Which of 13 crystals of three elements has a band gap of 1.95 eV, within 0.20 eV? To answer this, the candidates are calculated one at a time with GAM in VASP.

The table lists each candidate with its mean atomic mass, which is already known.

| candidate | structure | mean atomic mass (u) |
|---|---|---|
| AlIn4P5 | I-4m2 | 64.11 |
| YCuO2 | R-3m | 46.11 |
| NaPN2 | I-42d | 20.49 |
| HfSiO4 | I4_1/amd | 45.10 |
| MgSiP2 | I-42d | 28.58 |
| ZnSnO3 | I4/mcm | 46.42 |
| SrPtAs | P6_3/mmc | 119.21 |
| Mg3AsN | Pm-3m | 32.37 |
| CaMg2S3 | P-3m1 | 30.81 |
| Mg3PN | Pm-3m | 23.58 |
| Al7Sb3As4 | R3m | 60.99 |
| SrMnSn | P4/nmm | 87.09 |
| GaIn6P7 | R3 | 69.68 |

Earlier results for crystals of three elements show that those with a higher mean atomic mass mostly have a smaller band gap. This guides the choice. The first candidate is Al7Sb3As4. Its band gap comes out as 0.36 eV. This lies below the target. A crystal with a lower mean atomic mass is tried next: Mg3AsN, at 32.37 u. The result is 0.38 eV. Since this is too low, NaPN2 is chosen next. Its mean atomic mass, 20.49 u, is lower. It gives 4.88 eV. A linear estimate from the last two results places the target near a mean atomic mass of 28.23 u. The closest remaining candidate is MgSiP2 (28.58 u). It gives 1.84 eV. This crystal is the one sought. The search took four runs.